## Band gap of YTaO4 (P-4m2) as a function of pressure

The aim was to find the pressure for which the band gap of YTaO4 (P-4m2) equals 2.28 eV within 0.01 eV. All runs used revTPSS in VASP. Calculations are available only at the following settings: 0, 3, 6 and 12 GPa.

The first run, at 0 GPa, gives 2.38 eV. A value above the target at the limiting setting restricted the search to the settings on the opposite side. Accordingly, 6 GPa was chosen for the second run, and it gave 2.35 eV. The last step went in the right direction but not far enough, so the next run was made further on, at 12 GPa. It gives 2.28 eV. The result is within the tolerance, so no further runs were required.